The aim is to find the pressure at which Nb2SiC (Pmmn) has a lattice parameter b of 4.75 Å within 0.01 Å, using r2SCAN calculations in VASP. Runs are available only at 0, 4, 8, 12 and 16 GPa.

At 0 GPa, the starting point, the result is 4.81 Å. Because pressure usually shortens the lattice parameters, a value that is too high calls for a move toward 8 GPa. That run gives 4.74 Å. The search ends at 8 GPa, where the value of 4.74 Å is within tolerance.